At which share of Nb replaced by W does the density of Nb (bcc) reach 15.399 g/cm³, within 0.500 g/cm³? Calculations with PBEsol in the unnamed code answer this. The choice is limited to 0, 12.5, 62.5, 75 and 100 %, since these are the only settings at which runs can be made.

A first run is made at 12.5 %. It gives 10.068 g/cm³. This lies below the target. To see which way the value moves, a second run is made at 62.5 %, which gives 15.282 g/cm³. The target, 15.399 g/cm³, is reached within the tolerance, so the search ends.